A search through crystals that contain zinc for a wanted value of minimum direct gap

Among 10 crystals that contain zinc, one with a minimum direct gap of 2.007 eV, within 0.070 eV, is to be found. Candidates are calculated one by one with PBEsol in VASP. Earlier calculations give the volume per atom of each candidate, listed in the table below.

| candidate | volume per atom (Å³) |
|---|---|
| MgZnTe2 (Pmn2_1) | 30.60 |
| MgZnCd2S4 (Pm) | 22.79 |
| Zn4Te3O (Cm) | 24.27 |
| ZnBeS2 (P-6m2) | 17.45 |
| MgZn3Te2Se2 (P3m1) | 26.22 |
| MgZr2ZnO6 (R3) | 11.51 |
| ZnCd4Te4Se (R3m) | 31.71 |
| MgZnO2 (Cmmm) | 12.39 |
| Mg3Zn3Cd2S8 (Cmm2) | 21.75 |
| ZnSiP2 (P-4m2) | 18.69 |

Since earlier results for crystals that contain zinc show the minimum direct gap mostly falling as the volume per atom rises, we choose candidates with this in mind. We start with MgZn3Te2Se2. The calculation gives 0.395 eV. Too low. We therefore choose ZnBeS2, whose volume per atom is smaller (17.45 Å³), and find 2.052 eV. This is the crystal we were looking for, so the search ends after two runs.